This protocol describes a search through 14 crystals of space group R-3m for a volume per atom of 22.7 Å³, within 0.5 Å³. The candidates are calculated one by one with VASP at the PBE level.

We already know the mean atomic mass of all candidates, as listed here.

| candidate | mean atomic mass (u) |
|---|---|
| Mg3Zn2O5 | 28.4 |
| Ta4WC5 | 96.8 |
| KLaO2 | 52.5 |
| Ti4VAl2B3 | 32.9 |
| Zn2AuPtGe2 | 111.3 |
| YbZnS2 | 75.6 |
| Tb2Fe17C3 | 59.2 |
| Zn4GaAgOs2 | 102.4 |
| GeSb2Te4 | 118.1 |
| SmY2Fe2Co7 | 71.0 |
| InCuO2 | 52.6 |
| Zn4GaCdOs2 | 103.0 |
| NbWC2 | 75.2 |
| Ta2Nb2MoC5 | 70.4 |

Earlier results for crystals of space group R-3m show that those with a higher mean atomic mass mostly have a larger volume per atom. This guides the choice of the next candidate.

1. The first calculation, for InCuO2, gives 14.3 Å³.
2. Since we are below the target, we move to a higher mean atomic mass. Zn4GaAgOs2, at 102.4 u, gives 14.7 Å³.
3. We are below the target and go to a higher mean atomic mass: the calculation for GeSb2Te4, with a mean atomic mass of 118.1 u, yields 30.4 Å³.
4. The last two results, on a straight line, point to a mean atomic mass of roughly 110.4 u. Among those left, Zn2AuPtGe2 is closest (111.3 u). Result: 18.7 Å³.

The search ends here without a match. The results so far and the rule that guided the search indicate that the wanted crystal should have a mean atomic mass between 111.3 u and 118.1 u, but none of the untried candidates falls in that range. The closest result came from Zn2AuPtGe2, with 18.7 Å³. In all, four runs were made.